Search over pressure for a chosen density of MgNi3C (Pm-3m)

For MgNi3C (Pm-3m), the pressure is sought at which the density comes to 6.44 g/cm³ (within 0.02 g/cm³). Calculations with PBE in GPAW 26.7.0 were used for this. It should be kept in mind that calculations are possible at 0, 3, 6, 9 and 12 GPa and at no other settings.

Starting at 0 GPa, the result is 6.33 g/cm³. The value so far is too low. Since pressure raises the density, the next run uses 3 GPa, which gives 6.44 g/cm³. The result is close enough to the target of 6.44 g/cm³, and two runs were needed in total.